An electron affinity of 3.5 eV, within 0.1 eV, is targeted for Al2CO (P-6m2) by varying the thickness of a film with (11-20) faces. All runs were made in GPAW with LDA. Only a fixed set of settings can be used for the runs, namely 3.4, 5.1, 6.9 and 8.6 Å.

Starting at 8.6 Å, the result is 3.0 eV. A result that is too low at the edge of the range leaves only one direction open. Accordingly, 5.1 Å was chosen next, giving 3.3 eV. The direction was correct but the step was too short. At 3.4 Å, further along, 3.5 eV is obtained. This falls within the tolerance, so the search is complete after three runs.

For reference, the complete set of runs is given below, in the order in which they were performed.

```
thickness (Å),electron affinity (eV)
8.6,3.0
5.1,3.3
3.4,3.5
```